For GaAs (zinc blende), the density should come to 5.12 g/cm³, within 0.01 g/cm³, and the task is to find the biaxial strain in the (001) plane that does this. Calculations are made with GFN1-xTB in tblite 0.8.0. The setup allows runs at -2.4, -1.6, -0.8 and 0 %, with no settings in between or beyond these.

I start at 0 %, which gives 4.99 g/cm³. So far the result is too low. It is known that stretching a crystal usually lowers its density. That points to -1.6 % as the next setting, and it gives 5.07 g/cm³. From the last two runs, a linear estimate gives -2.60 %. The closest setting available is -2.4 %, and it gives 5.12 g/cm³. This meets the target of 5.12 g/cm³ within the tolerance, which ends the search.